The pressure at which Mg2ZnCdO4 (R-3m) reaches the basal-plane lattice thermal conductivity at 300 K I was after

At which pressure does the basal-plane lattice thermal conductivity at 300 K of Mg2ZnCdO4 (R-3m) come to 14.64 W/(m K), within 0.40 W/(m K)? I tried to answer this with r2SCAN calculations in VASP. The settings available to me were limited to 0, 5, 10 and 15 GPa.

I started at 0 GPa and got 9.32 W/(m K).

Because I had started at an extreme setting and fallen short, there was only one direction left to go. I moved to 10 GPa and obtained 14.37 W/(m K). That is close enough to the target of 14.64 W/(m K), so the search ends after two runs.